The aim is to find, among 10 crystals that contain aluminium, one with a band gap of 3.0 eV to within 0.1 eV. Each candidate was calculated in turn with PBE0 in PySCF. All structures were relaxed with PBEsol before these calculations. Each candidate's mean atomic mass, already known, is given below.

| candidate | structure | mean atomic mass (u) |
|---|---|---|
| AlIn3As2P2 | Pm | 73 |
| GaAlN2 | P3m1 | 31 |
| AlN | zinc blende | 20 |
| AlAgS2 | I-42d | 50 |
| ScAlN2 | P3m1 | 25 |
| Al3InSb2As2 | P-4m2 | 74 |
| GaAlSb2 | P-4m2 | 85 |
| Al2SbAs | R3m | 63 |
| ScAl2GaN4 | P3m1 | 28 |
| GaAlAs2 | P-4m2 | 62 |

The choice is guided by earlier results for crystals that contain aluminium: in these, a higher mean atomic mass usually comes with a smaller band gap.

First up is Al2SbAs: its band gap comes out at 1.7 eV. The result is below the target, so we moved to AlAgS2, whose mean atomic mass is lower at 50 u. It gives 3.5 eV. Above the target, hence a higher mean atomic mass: GaAlAs2, with 62 u, gives 2.4 eV. The closest result was 3.5 eV, obtained for AlAgS2. That is not close enough, as the results and the guiding rule indicate a mean atomic mass between 50 u and 62 u, and no candidate left untried lies in that range. The search therefore closes without a result.